For Si3Ge (R3m), the strain along [0001] under uniaxial stress is varied until the density comes within 0.005 g/cm³ of 3.121 g/cm³, with each setting calculated in UPET 0.3.1 at the PET-OMat-S level. Runs are possible at the following settings only: -2.4, -1.2, 0, +1.2 and +2.4 %.

The initial setting is 0 %, for which the calculation gives 3.080 g/cm³.

Because stretching a crystal usually lowers its density and the current value is too low, −1.2 % is chosen for the next run. It yields 3.106 g/cm³.

A straight line through the last two runs reaches the target at about −1.9 %. The nearest available setting, −2.4 %, is used next and gives 3.131 g/cm³.

The target of 3.121 g/cm³ is bracketed by the results for −2.4 % and −1.2 %, two adjacent settings, and no further setting can be tried. Since neither result is within the tolerance, the search is ended without a match. The closest result, 3.131 g/cm³, belongs to −2.4 %. Interpolating linearly gives about −1.9 % for the target.